Target: a density of 3.53 g/cm³, within 0.10 g/cm³. Candidates: 9 crystals of space group Pnnm. Each is calculated in turn with PBE+D3(BJ) in VASP.

For every candidate the mean atomic mass is known in advance:

```
candidate  mean atomic mass (u)
RuSe2                        86
CaBr2                        67
RuS2                         55
GaTeCl                       78
AlHO2                        15
Sb2Se3                       96
P2TeO8                       29
MnO2                         29
CuS2                         43
```

In earlier results for crystals of space group Pnnm, mean atomic mass and density mostly rise together. A candidate with a higher mean atomic mass is therefore expected to have a higher density.

1. The search starts with GaTeCl, which gives 4.52 g/cm³.
2. Above the target. RuS2 has a lower mean atomic mass, 55 u, and gives 6.06 g/cm³.
3. RuS2 breaks the rule of thumb by moving away from the target. The mean atomic mass is not the only factor. The search continues from here. Since the value is too high, AlHO2 is tried next for its lower mean atomic mass of 15 u. It gives 3.58 g/cm³.

The result lies within the tolerance, so this is the crystal being sought.